# Finding the biaxial strain in the (001) plane that gives ZrHfTi2Si4 (Pm) its wanted in-plane stress

At which biaxial strain in the (001) plane does the in-plane stress of ZrHfTi2Si4 (Pm) reach -1.28 GPa, within 0.30 GPa? Calculations with PET-OMat-S in UPET 0.3.1 answer this. The available runs use -1, -0.5, +0.5 and +1 %, and nothing lies in between.

The first run, at +0.5 %, gives 1.30 GPa. At this point the value is too high. The next run uses -0.5 %, because more stretching needs more tensile stress, and it gives -1.34 GPa. This lies within the tolerance, so the search stops after two runs.